Among 14 films with (001) faces, I want the one whose electron affinity comes to 5.450 eV within 0.100 eV. The electron affinity is calculated with HSE06 in VASP 6.6.1, candidate by candidate. Before these calculations I had relaxed all crystal structures with PBEsol. Earlier calculations give the following band gap for the candidates:

| candidate | crystal structure | film | band gap (eV) |
|---|---|---|---|
| PtSnS(001) | P2_13 | 9.2 Å | 1.128 |
| GeSnO4(001) | P-42_1m | 12.2 Å | 1.703 |
| SnS2(001) | Fd-3m | 7.8 Å | 1.937 |
| SiGeO4(001) | P-42_1m | 16.7 Å | 2.762 |
| CO2(001) | P4_12_12 | 4.2 Å | 7.474 |
| SnF2(001) | P4_12_12 | 8.2 Å | 4.643 |
| NbInO4(001) | P2/c | 10.3 Å | 4.239 |
| InI(001) | Cmcm | 14.1 Å | 2.045 |
| KCl(001) | rock salt | 9.4 Å | 6.190 |
| Mg6SiSn2(001) | Immm | 21.0 Å | 0.472 |
| CsI(001) | rock salt | 15.3 Å | 4.916 |
| CaTiO3(001) | Pnma | 10.7 Å | 4.312 |
| SiO2(001) | P4_32_12 | 7.0 Å | 5.231 |
| Na2AgCl3(001) | – | 8 Å, Na at the surface | 3.515 |

For films with (001) faces, earlier results suggest that the electron affinity is mostly smaller where the band gap is larger. I pick candidates on that basis.

For CO2(001), the first candidate, the electron affinity is 3.160 eV. Too low. I switch to a smaller band gap, choosing NbInO4(001) at 4.239 eV: 3.581 eV. The result is too low. Next is GeSnO4(001), with a band gap of 1.703 eV, which is smaller. It gives 5.403 eV. This crystal meets the target of 5.450 eV, and the search is over.